# Finding the biaxial strain in the (11-20) plane that gives InAu3Sn4 (P-3m1) a wanted volume per atom

The question here concerns InAu3Sn4 (P-3m1): what biaxial strain in the (11-20) plane brings its volume per atom to 24.00 Å³, give or take 0.02 Å³? Calculations with PBEsol, carried out in VASP 6.6.1, provide the answer. Runs can be made at -2.25, -1.5, -0.75 and 0 %, but not at values in between or beyond these.

Starting at −2.25 %, we obtain 23.73 Å³.

The result up to this point is too low. It is known that stretching a crystal usually gives it more volume, so the setting has to be shifted accordingly, and with −1.5 % the calculation gives 23.87 Å³.

A straight line through the last two runs reaches the target at about −0.80 %. The nearest available setting is −0.75 %, and there the result is 24.00 Å³.

This lies within the tolerance of the target, so the search ends here.

All of the calculations mentioned above appear in the table below, listed in the order in which they were run.

```
strain (%),volume per atom (Å³)
-2.25,23.73
-1.5,23.87
-0.75,24.00
```